Goal: find among 14 films with (110) faces one with an electron affinity of 3.561 eV within 0.100 eV. Candidates are calculated one after another using PBEsol in VASP 6.6.1. The band gap of each candidate is known from earlier calculations. The table below lists them.

| candidate | crystal structure | film | band gap (eV) |
|---|---|---|---|
| Sn7Se5S2(110) | C2/m | 8.1 Å | 0.62 |
| AlAgSe2(110) | I-42d | 10.4 Å | 1.66 |
| AlN(110) | zinc blende | 7.7 Å | 2.32 |
| GaCuS2(110) | I-42d | 3.8 Å | 2.24 |
| NaAgCl2(110) | P4/mmm | 8.3 Å | 1.36 |
| In2AsP(110) | I-42d | 8.4 Å | 1.05 |
| Sc3Al2N5(110) | I4/mmm | 6.5 Å | 0.94 |
| SnS2(110) | I-42d | 6.1 Å | 1.11 |
| InAs(110) | zinc blende | 6.4 Å | 0.36 |
| SnC(110) | zinc blende | 7.1 Å, H-capped | 2.10 |
| AgGaS2(110) | I-42d | 12.0 Å | 1.62 |
| InCuSe2(110) | I-42d | 8.1 Å | 0.66 |
| ZnO(110) | zinc blende | 6.5 Å | 1.33 |
| PtSnS4(110) | Imma | 10.2 Å | 0.59 |

Among films with (110) faces, a larger band gap mostly goes with a smaller electron affinity. This is known from earlier results. The search uses it to pick candidates. First: Sn7Se5S2(110). Result: 4.148 eV. That is too high. Next comes a crystal with a larger band gap: In2AsP(110), at 1.05 eV. It gives 4.026 eV. The result is above the target. NaAgCl2(110) has a larger band gap (1.36 eV) and is tried next. It gives 3.681 eV. Too high. So the next pick has a larger band gap. AgGaS2(110), with 1.62 eV, gives 4.356 eV. The result for AgGaS2(110) moved away from the target, against the rule of thumb. The band gap is not all that counts. The search goes on. Since the result lies above the target, I choose a candidate with a larger band gap. It is GaCuS2(110) (2.24 eV), and the result is 3.547 eV. This crystal fits. The search is complete after five runs.